# Finding the pressure at which Ge3C (P3m1) reaches a target volume per atom

Target: a volume per atom of 15.53 Å³ ± 0.08 Å³ for Ge3C (P3m1). Runs with LDA in GPAW vary the pressure until the target is met. Runs are possible only at 0, 4, 8 and 12 GPa.

The first try uses 0 GPa and yields 16.62 Å³. Because pressure lowers the volume per atom, a value that is too high calls for a step toward 4 GPa. That run yields 16.00 Å³.

The last two runs, joined by a straight line, point to about 7.0 GPa. The next run, at 8 GPa, the nearest available setting, gives 15.49 Å³. This meets the target of 15.53 Å³ within the tolerance, and the search stops.

All runs described above appear here in the order of their execution.

```
pressure (GPa)  volume per atom (Å³)
0                              16.62
4                              16.00
8                              15.49
```